## Matching a target maximum zone-centre phonon frequency without LO shift within crystals of space group I4/mmm

Target: a maximum zone-centre phonon frequency without LO shift of 200 cm⁻¹, within 20 cm⁻¹. Candidates: 11 crystals of space group I4/mmm. Each is calculated in turn with MACE-MPA-0 in MACE. The mean atomic mass is available for all candidates. The table shows it.

```
candidate,mean atomic mass (u)
TiMn4Al8,37
Lu2ZnO4,68
Al3Ru4Mo,73
TiAl2Ni,40
Ti3Nb2N5,40
Pd8Mo,105
NaGa4,60
HfCr2CN2,54
Mg3Zr2O7,31
Mg2CuCl2O2,31
Ag2HgO2,90
```

Guide for the search: earlier results for crystals of space group I4/mmm. In these, the maximum zone-centre phonon frequency without LO shift is mostly lower where the mean atomic mass is higher. Run 1: HfCr2CN2. Result: 522 cm⁻¹. The last result is too high. A crystal with a higher mean atomic mass is next. This is Ag2HgO2, with a mean atomic mass of 90 u. It gives 494 cm⁻¹. The value lies above the target. So the next candidate should have a higher mean atomic mass. Pd8Mo is chosen, at 105 u. Its result is 187 cm⁻¹. This crystal is the one sought. The search ends after three runs.